Finding the biaxial strain in the (0001) plane that sets the minimum direct gap of Si3Ge (R3m)

The aim is to find the biaxial strain in the (0001) plane at which Si3Ge (R3m) has a minimum direct gap of 2.079 eV within 0.040 eV, using G0W0@PBE calculations in VASP. Before the property calculations, each structure was relaxed with PBEsol. Runs are available only at -2, -1, 0, +1 and +2 %.

We begin at 0 % and obtain 1.764 eV. The result is below the target. To learn the direction, a run at -1 % follows, which gives 1.925 eV. From the last two runs, a straight line places the target at roughly -2.0 %, so the nearest available setting, -2 %, is run next and gives 2.053 eV. This is within the tolerance, and the search ends.